PBE+D3(BJ) calculations in GPAW are used to find the pressure at which the mean nearest-neighbour distance of NbBr2Cl2 (Cm) equals 2.4257 Å to within 0.0010 Å. Runs are available at 0, 1.5, 3 and 6 GPa and at no other settings.

At 0 GPa, the starting point, the calculation yields 2.4405 Å.

The value obtained so far is too high. Since pressure usually brings the atoms closer together, the next run uses 3 GPa, which gives 2.4251 Å.

That is within the tolerance, and the search stops here, after two runs in total.

An interpolation between the runs suggests that the value would be exactly 2.4257 Å at about 2.88 GPa.